Finding the pressure that sets the volume per atom of MgGa2O4 (spinel)

At which pressure does the volume per atom of MgGa2O4 (spinel) reach 10.368 Å³, within 0.020 Å³? Calculations with PBEsol in VASP answer this. Only the values 0, 1.5, 3 and 6 GPa can be sampled in the calculations.

A first run at 0 GPa yields 10.452 Å³.
The value is too high at this point. We moved to 3 GPa, since pressure lowers the volume per atom. The new value is 10.283 Å³.
A linear estimate from the last two runs puts the target near 1.5 GPa. The closest setting is 1.5 GPa. It gives 10.366 Å³.
This result lies close enough to the target of 10.368 Å³. The search stops after three runs.

The runs are collected in the table that follows, in the order they were carried out.

| pressure (GPa) | volume per atom (Å³) |
|---|---|
| 0 | 10.452 |
| 3 | 10.283 |
| 1.5 | 10.366 |